What biaxial strain in the (10-10) plane puts the in-plane stress of GaSb (wurtzite) at -1.0 GPa? Within 0.2 GPa is good enough. We try settings one by one with PBEsol in VASP 6.6.1. We can't pick any setting we like. We can run at -2, -1, +1 and +2 %, and only there.

Let's begin at +1 %. We get 1.0 GPa. Right now we are too high. Here is the physics: more stretching needs more tensile stress. That points to -2 %. The result is -2.3 GPa. The straight line through the last two results reaches the target near -0.8 %. So next is -1 %, the closest we have. That gives -1.1 GPa. That is within the tolerance. We stop here.

Let's put all the runs in one table, first to last.

| strain (%) | in-plane stress (GPa) |
|---|---|
| 1 | 1.0 |
| -2 | -2.3 |
| -1 | -1.1 |